Using PET-MAD-S 1.6 in UPET, I searched for the biaxial strain in the (001) plane at which In2Si2O7 (C2/m) has a strain normal to the plane of −1.62 %, within 0.20 %. The answer has to come from runs at -2, -1, +1 and +2 %, as I cannot run at any other setting.

My first run was at −2 %, and the result is 2.20 %.
The current value is too high. From physics, a crystal that is stretched in a plane usually gets thinner across it. The next setting is therefore +1 %, and there the value is −1.09 %.
The last step went the right way but not far enough, so I ran +2 %, further on. It gives −2.18 %.
The target of −1.62 % lies between the results for +1 % and +2 %, two neighbouring settings, but neither result is within the tolerance. The closer of the two is +1 %, with −1.09 %. A straight line between the two results reaches −1.62 % at about +1.5 %.